# Choice of the biaxial strain in the (0001) plane for a wanted strain normal to the plane in Al2SeS (P-6m2)

For Al2SeS (P-6m2), a strain normal to the plane of 0.406 % is wanted, within 0.090 %. The biaxial strain in the (0001) plane that gives it is found from PET-OMat-S+D3(BJ) calculations in UPET. Only the settings -1.6, -0.8, +0.8 and +1.6 % are available for runs.

The first run is made at -1.6 %. It gives 0.942 %. The present value is too high. The side to search is set by a known relation: a crystal that is stretched in a plane usually gets thinner across it. Accordingly -0.8 % is used. It yields 0.411 %. The target of 0.406 % is therefore reached within the tolerance. The search stops here.